I wanted to know at which strain along [001] under uniaxial stress the minimum direct gap of Be4CdTe5 (I-4m2) reaches 1.673 eV, within 0.007 eV. I answered this with calculations using PBEsol in the unnamed code. I can only run the calculation at the following settings: -1.6, -0.8, 0, +0.8 and +1.6 %.

At -0.8 %, the first run gives 1.607 eV. This is below the target. To learn which way to go, I made a second run at -1.6 % and obtained 1.575 eV.

Taking the last two runs and joining them by a straight line gives about +0.85 % for the target. Running +0.8 %, the closest available, gives 1.672 eV. This is within the tolerance, so I ended the search here.